Target: a maximum zone-centre phonon frequency without LO shift of 324.28 cm⁻¹ for In3AsP2 (P3m1), tolerance 0.70 cm⁻¹. Variable: biaxial strain in the (0001) plane. Calculations: PET-OMat-S+D3(BJ) in UPET. The accessible settings are limited to -1.5, -0.75, 0, +0.75 and +1.5 %.

At 0 %, the first result is 320.82 cm⁻¹. Since the result falls short of the target and a single point gives no direction, a probe at -0.75 % follows. It returns 324.28 cm⁻¹. This satisfies the tolerance, so no further runs are needed. Total: two runs.